### Search over pressure for a wanted mean nearest-neighbour distance of Ni (fcc)

The question addressed is which pressure gives Ni (fcc) a mean nearest-neighbour distance of 2.464 Å to within 0.002 Å. The answer comes from a series of PBE calculations in VASP. Calculations are limited to a fixed set of settings, namely 0, 3, 6 and 12 GPa.

At 0 GPa, the starting point, the result is 2.486 Å. It is known that pressure usually brings the atoms closer together. With the value so far too high, the workflow continues on the side this indicates and calculates 6 GPa, which yields 2.463 Å. The result is within the tolerance, so the workflow accepts it and stops the search.